Aim: find the biaxial strain in the (001) plane at which the in-plane stress of NaLiCu2Se2 (Immm) reaches 0.62 GPa, within 0.06 GPa. Calculations with PBEsol in the unnamed code answer this. The choice of setting is limited to -2, -1, +1 and +2 %.

Run 1 is at +1 %. It gives 0.30 GPa.

The value so far is too low. Since more stretching needs more tensile stress, the next setting is +2 %. It gives 0.59 GPa.

The target 0.62 GPa is met within the tolerance. The search ends here.